# Strain along [001] under uniaxial stress and the density of HfWO4 (Pc)

This part of the data set records a search for the strain along [001] under uniaxial stress that brings the density of HfWO4 (Pc) to 10.711 g/cm³, to within 0.006 g/cm³, using calculations with PBE in CP2K. Because runs are possible only at 0, +1, +2 and +3 %, any setting outside this list lies beyond what the data set can address.

At 0 %, the starting point, the calculation yields 10.754 g/cm³. The result up to here was too high. Given that stretching a crystal usually lowers its density, the appropriate next setting was +2 %, and it gave 10.694 g/cm³. A linear estimate from the last two runs places the target near +1.4 %, so the next run is made at the nearest available setting, +1 %. It yields 10.723 g/cm³. Between the neighbouring settings +1 % and +2 % the result passes the target of 10.711 g/cm³, but neither of them lands within the tolerance, and no setting satisfies the search. The nearest result belongs to +1 %, with 10.723 g/cm³. Interpolating linearly between the two gives an estimate of about +1.4 %.